### Matching a wanted elastic constant C11 within a set of crystals that contain calcium

We want to find, among 13 crystals that contain calcium, a crystal whose elastic constant C11 is 120.8 GPa, allowing 8.0 GPa. The elastic constant C11 is calculated for one candidate after another with PET-MAD-S 1.6 in UPET. Before choosing, we list the volume per atom of each candidate, which earlier calculations have already provided.

```
candidate          volume per atom (Å³)
Ca2AuP (Heusler)                 22.535
Ca3SbCl3 (Pm-3m)                 30.014
CaCdBiF (P4/nmm)                 22.749
CaHgI3 (R3c)                     40.410
Ca3TeC (Pm-3m)                   24.902
CaHg5 (F-43m)                    26.756
CaO (rock salt)                  13.811
CaBe2N2 (P-3m1)                   9.118
CaMgBiF (P4/nmm)                 22.335
Ca2PbF6 (P-3m1)                  14.809
CaZn3Cu2 (P6/mmm)                15.999
KCaI3 (P4/mbm)                   43.605
CaLi (CsCl type)                 31.618
```

Among crystals that contain calcium, a larger volume per atom has mostly gone with a lower elastic constant C11 in earlier results. We use this to decide which candidate to try.

1. We start with CaLi, which gives 26.3 GPa.
2. The result falls short of the target. Next comes CaMgBiF, with a smaller volume per atom of 22.335 Å³, and it gives 95.3 GPa.
3. If we draw a straight line through the last two results, the target falls at a volume per atom of roughly 18.904 Å³. The closest candidate left is CaZn3Cu2, at 15.999 Å³, which yields 110.8 GPa.
4. Treating the last two results as lying on a straight line, we expect the target near a volume per atom of 11.911 Å³. We take CaO, whose volume per atom of 13.811 Å³ is closest, and get 218.1 GPa.
5. From a linear estimate based on the last two results, the target lies at a volume per atom of about 15.795 Å³. The nearest remaining candidate, Ca2PbF6 with 14.809 Å³, gives 117.6 GPa.

This crystal satisfies the requirement, and we can stop after five runs.